Starting from 10 crystals that contain carbon, candidates were calculated one by one with PBEsol in VASP to find one with an effective electron mass of 1.624 mₑ, within 0.050 mₑ.

The band gap of each candidate was known from earlier calculations and is listed below.

```
candidate      structure  band gap (eV)
Li2SeC2SN2            Pm          4.028
CdAgHCO3           P-6m2          1.564
LiGaC       half-Heusler          0.932
Lu2C2O7             C2/m          4.189
AuCSN             P6_3mc          0.983
SrCaC2O6             R-3          4.940
Hf2CO6              C222          4.386
ZnCS3               R-3c          0.464
Rb4CuIrC4          P-3m1          0.675
Li4PC2N3            Amm2          2.104
```

For crystals that contain carbon, earlier results indicated that the effective electron mass is mostly larger where the band gap is larger. This was used to pick candidates.

The first calculation, for Hf2CO6, gave an effective electron mass of 0.589 mₑ. Since the value was too low, SrCaC2O6 was calculated next, as its band gap of 4.940 eV was larger. The result was 1.624 mₑ. The value was within the tolerance, so this crystal was taken as the result of the search.